Which of the crystals of space group R3m has the elastic constant C12 we need

Among 12 crystals of space group R3m, the aim was to find one whose elastic constant C12 is 28.02 GPa, give or take 3.00 GPa. Each candidate was calculated in turn with PET-OMAD-S+D3(BJ), using UPET 0.3.1.

The candidates' mean nearest-neighbour distances, from calculations done earlier, are set out in this table:

```
candidate	mean nearest-neighbour distance (Å)
Al5As2P3	2.365
Zn2NCl	2.023
Si4GeC5	1.885
Cd5Te2Se2S	2.608
BiSbTeSe2	2.873
BiSbTe2S	2.924
Mg2Cd2TeS3	2.482
GaAlP2	2.339
Y2Sc2AlN5	2.241
Al7Sb2As5	2.468
Ga7Sb2As5	2.456
Si4SnC5	1.894
```

Past results for crystals of space group R3m show the mean nearest-neighbour distance and elastic constant C12 moving in opposite directions for the most part, with a larger mean nearest-neighbour distance generally meaning a lower elastic constant C12. That shaped the order of the search.

The first candidate was Al5As2P3, with an elastic constant C12 of 55.43 GPa. Since the result is above the target, I picked Cd5Te2Se2S, whose mean nearest-neighbour distance is larger, at 2.608 Å. It came out at 42.11 GPa. A linear estimate from the last two points suggests a mean nearest-neighbour distance of roughly 2.865 Å. The closest remaining candidate is BiSbTeSe2 at 2.873 Å, which gave 27.35 GPa. This crystal fits the target, so no further candidates needed checking.